The pressure at which HfTiPb2O6 (I4mm) reaches a given birefringence

The runs below search for the pressure that gives HfTiPb2O6 (I4mm) a birefringence of -0.055, allowing 0.001 either way. They were done with PBEsol in the unnamed plane-wave code. The data set contains runs for 0, 2.5, 5 and 7.5 GPa, and for no other settings.

The first run, at 7.5 GPa, gives -0.047.

The search started at one end of the available settings. That first value is too high, so the remaining candidates all lie on one side, and 5 GPa comes next. Its result is -0.050.

The last two runs define a straight line that meets the target at about 0.8 GPa. The nearest setting available is 0 GPa, where the calculation gives -0.061.

From a straight line through the last two points, the target lies at about 2.7 GPa. The run at 2.5 GPa, which is closest to that, gives -0.055.

That lies close enough to the target of -0.055, so no further runs are needed.